Pressure needed for a chosen mean nearest-neighbour distance in Na5LiSe6 (P-62m)

We looked for the pressure at which the mean nearest-neighbour distance of Na5LiSe6 (P-62m) comes to 2.60 Å, allowing a tolerance of 0.01 Å. Each run used PET-MAD-S 1.6 in UPET 0.3.1. Bear in mind that we can only look at 0, 1.5, 3, 4.5 and 6 GPa, since those are the settings for which runs can be done here.

The first run, at 0 GPa, gives 2.70 Å. The value so far is too high. Since pressure usually brings the atoms closer together, the next setting to try is 1.5 GPa, which gives 2.67 Å. A straight-line estimate through the last two runs lands at about 5.0 GPa. Since 4.5 GPa is the nearest available setting, that was run next, giving 2.62 Å. From the last two runs, a linear estimate places the target at about 5.7 GPa. At 6 GPa, the closest available setting, the result is 2.60 Å. That meets the target within the tolerance, which ends the search after four runs.